Which of the crystals that contain copper has the wanted maximum zone-centre phonon frequency without LO shift

The aim is to find, among 12 crystals that contain copper, a crystal whose maximum zone-centre phonon frequency without LO shift is 184.55 cm⁻¹, to within 3.00 cm⁻¹. Candidates are calculated one after the other using MEAM in LAMMPS 22 Jul 2025. From earlier calculations, the candidates have the following values of volume per atom.

| candidate | structure | volume per atom (Å³) |
|---|---|---|
| Cu6Pt | C2/m | 12.36 |
| Co2Cu | I4/mmm | 11.43 |
| Co2Cu | C2/m | 11.48 |
| CoCu | WC type | 11.61 |
| CoCu | Pmm2 | 11.64 |
| Cu4Pt | Immm | 12.54 |
| CoCu2 | P-3m1 | 11.65 |
| CoCu3 | Cmmm | 11.76 |
| Co3Cu2 | Immm | 11.45 |
| ZrCu | CsCl type | 17.30 |
| NiCu | P4/mmm | 11.35 |
| CoCu2 | I4/mmm | 11.68 |

In earlier results for crystals that contain copper, the ones with a larger volume per atom mostly had a lower maximum zone-centre phonon frequency without LO shift. This serves as a guide for the search.

1. A first calculation for NiCu yields a maximum zone-centre phonon frequency without LO shift of 276.20 cm⁻¹.
2. That is too high, so the next candidate has a larger volume per atom: Cu4Pt, with 12.54 Å³. It gives 205.13 cm⁻¹.
3. To bring the value down, a crystal with a larger volume per atom is needed. ZrCu, with a volume per atom of 17.30 Å³, gives 183.22 cm⁻¹.

The result falls within the tolerance, so this crystal is the answer and no more candidates need checking.